Finding a wanted formation energy among crystals of three elements

The task is to identify, from 11 crystals of three elements, a crystal whose formation energy equals -3.1017 eV/atom within 0.1000 eV/atom. I proceed candidate by candidate, calculating the formation energy with MACE-MPA-0 in MACE.

Earlier calculations provide the mean nearest-neighbour distance of every candidate, and I collect them here.

| candidate | mean nearest-neighbour distance (Å) |
|---|---|
| Ga4SbAs3 (Cm) | 2.514 |
| HfNbO4 (R-3m) | 2.187 |
| TiZnPt2 (Heusler) | 2.708 |
| CaZn6O7 (Imm2) | 2.021 |
| Zr2Si3C5 (P3m1) | 1.981 |
| TaNbP2 (Pmm2) | 2.511 |
| Ti2SiO6 (C2) | 1.718 |
| TiSnS4 (Cmmm) | 2.441 |
| Be3PbO4 (P-62c) | 1.733 |
| In2Cu3Ag (Amm2) | 2.713 |
| Al2InSb3 (Cm) | 2.711 |

My choice is guided by earlier results for crystals of three elements, in which those with a larger mean nearest-neighbour distance mostly also show a higher formation energy.

For Al2InSb3, the first candidate, I obtain -0.1485 eV/atom.

This is too high, so I turned to a crystal with a smaller mean nearest-neighbour distance: Be3PbO4, whose mean nearest-neighbour distance is 1.733 Å. It gives -2.3693 eV/atom.

As the value is too high, I went on to Ti2SiO6, whose mean nearest-neighbour distance of 1.718 Å is smaller. The calculation gives -3.0882 eV/atom.

That matches the target of -3.1017 eV/atom, and the search among the crystals is complete.